At which biaxial strain in the (0001) plane does the volume per atom of ScGe2SbTe5 (P3m1) come to 30.251 Å³, within 0.040 Å³? This is answered by rVV10 calculations carried out in Quantum ESPRESSO. Runs are restricted to -2.4, -1.6, -0.8 and 0 %, and no other settings can be used.

At 0 %, a value of 30.538 Å³ is obtained. It is known that stretching a crystal usually gives it more volume. With the current value too high, −1.6 % was therefore chosen next, and 29.967 Å³ was obtained. A straight line through the last two runs reaches the target at about −0.80 %. The nearest available setting is −0.8 %, which gives 30.253 Å³. With this, 30.251 Å³ is matched within the tolerance after three runs, and the search is closed.